This search concerns Al2GaIn3Sb6 (Cm). We want the strain along [100] under uniaxial stress at which its uniaxial stress is 1.1 GPa, within 0.1 GPa. All runs use SevenNet-l3i5+D3(BJ) in SevenNet 0.13.0. You can run the calculation at -2.4, -1.2, +1.2 and +2.4 %, but at no other setting.

We start at -1.2 %. The result is -0.5 GPa. The value so far is too low. Since more stretching needs more tensile stress, we move to +1.2 %. It gives 0.5 GPa. From the last two runs, a straight line points to about +2.6 %. We use +2.4 %, the nearest available setting. The result is 1.1 GPa. We are close enough to 1.1 GPa now, so we stop. In total we made three runs.